Which of the 14 crystals that contain arsenic has a minimum direct gap within 0.080 eV of 2.950 eV? I calculated the candidates in turn with HSEsol, using VASP 6.6.1. The geometries used here come from an earlier relaxation with r2SCAN.

For guidance, the table gives the known mean atomic mass of every candidate.

| candidate | structure | mean atomic mass (u) |
|---|---|---|
| AlCdAsSe | R3m | 73 |
| Al3As2P | P3m1 | 44 |
| AlGa2In3As6 | Cm | 80 |
| PtAs2 | Pa-3 | 115 |
| Al2GaB3As6 | P3m1 | 50 |
| ZnSnAs2 | I-42d | 83 |
| Ga4Sb3As | Cm | 90 |
| LuCuHgAs2 | P3m1 | 118 |
| In5As3P2 | Imm2 | 86 |
| Ga2AsP | P3m1 | 61 |
| Mg3As2 | Pn-3m | 45 |
| B3SbAs2 | Imm2 | 51 |
| ZnAlAsSe | R3m | 62 |
| RhAs2 | P2_1/c | 84 |

The choice of the next candidate is guided by earlier results for crystals that contain arsenic, in which a higher mean atomic mass mostly coincided with a smaller minimum direct gap.

The first candidate is In5As3P2, with a calculated minimum direct gap of 0.622 eV.

Too low, so Mg3As2 was next, as its mean atomic mass of 45 u is lower. The result was 1.482 eV.

Since the result is below the target, I chose a crystal with a lower mean atomic mass, namely Al3As2P (44 u), which gave 2.993 eV.

That matches the target of 2.950 eV, so this crystal is the one looked for.